Which of these 14 crystals that contain tin has a transverse speed of sound of 3.667 km/s, within 0.090 km/s? We calculate the transverse speed of sound one candidate at a time, using PET-MAD-S 1.6+D3(BJ) in UPET.

The candidates and their volume per atom, as found in earlier calculations, are as follows.

| candidate | volume per atom (Å³) |
|---|---|
| HfSnS4 (Imma) | 22.89 |
| CdCu4HgSn2Te8 (Amm2) | 29.78 |
| ZrHf3Sn4S16 (P2/m) | 23.00 |
| HfSiSn2O8 (Cmmm) | 10.95 |
| Zn4Ge2SnPbAs8 (C2) | 23.80 |
| TiSnS4 (I-4) | 25.66 |
| SiSn2PbO8 (Cmmm) | 11.27 |
| HfSnO4 (P-42_1m) | 12.24 |
| SnC (zinc blende) | 15.94 |
| GeSn2N4 (P2_1/m) | 15.13 |
| CsRbSnF6 (P3m1) | 17.70 |
| CsSnI3 (cubic perovskite) | 47.00 |
| Sn3N4 (P31c) | 16.84 |
| Si2Ge2SnC (P3m1) | 19.19 |

The choice follows a trend seen in earlier results. For crystals that contain tin, those with a larger volume per atom mostly have a lower transverse speed of sound.

Run 1 is SnC. The transverse speed of sound comes out at 3.545 km/s. Too low. We choose GeSn2N4, with a smaller volume per atom of 15.13 Å³. It gives 2.660 km/s. GeSn2N4 breaks the rule of thumb. Its result is further from the target, so the volume per atom alone is not enough. The search continues. Since the value is too low, we try HfSiSn2O8, which has a smaller volume per atom of 10.95 Å³. Result: 4.112 km/s. A straight line through the last two results puts the target at a volume per atom of about 12.23 Å³. Of those left, HfSnO4 comes nearest (12.24 Å³). It gives 3.589 km/s. This is the crystal that was looked for. The search ends after four runs.